The aim is to find the biaxial strain in the (001) plane at which the density of NbPtTe2Se2 (Pm) reaches 8.07 g/cm³, to within 0.01 g/cm³. Calculations with r2SCAN+D3(BJ) in VASP are used for this. Runs can be performed only at -1.5, -1, -0.5 and 0 %.

Starting at 0 % gives 7.96 g/cm³.

Current value: too low. As stretching a crystal usually lowers its density, the search turns to -1 %, which returns 8.07 g/cm³. That is close enough to 8.07 g/cm³, and the search finishes here.